### Candidates among crystals that contain barium with a prescribed elastic constant C13

We sought, among 13 crystals that contain barium, one with an elastic constant C13 of 35 GPa, within 3 GPa. The elastic constant C13 was calculated for one candidate at a time, using PBEsol in Quantum ESPRESSO.

As a starting point, the following table gives the formation energy of each candidate from earlier calculations.

```
candidate  structure  formation energy (eV/atom)
BaAlGeH         P3m1                      -0.572
BaSrTiO4        I4mm                      -3.120
BaFe2P2       I4/mmm                      -0.891
Ba2CuIO2        R-3m                      -2.016
Ba3SeS2        P-6m2                      -2.062
Ba2Hg         I4/mmm                      -0.413
BaCuSF        P4/nmm                      -2.089
BaCa2S3        P-3m1                      -2.155
Ba2TaAlO6     P4/mmm                      -3.063
Ba2HF3           R3m                      -3.044
BaSn2Sb2       P-3m1                      -0.367
Ba2SbF        P4/mmm                      -2.062
Ba2ScTaO6     P4/mmm                      -3.278
```

For crystals that contain barium, earlier results indicate that the elastic constant C13 is mostly lower where the formation energy is higher. This served as a guide in the search.

We began with BaSrTiO4, whose elastic constant C13 comes out as 74 GPa. With the value above the target, we turned to Ba2CuIO2, whose formation energy is higher at -2.016 eV/atom, giving 30 GPa. From the last two results, a straight line meets the target at a formation energy of roughly -2.141 eV/atom. Among those left, BaCa2S3 is nearest with -2.155 eV/atom, and its result is 38 GPa. No other candidates were needed, because this crystal meets the target of 35 GPa within the tolerance.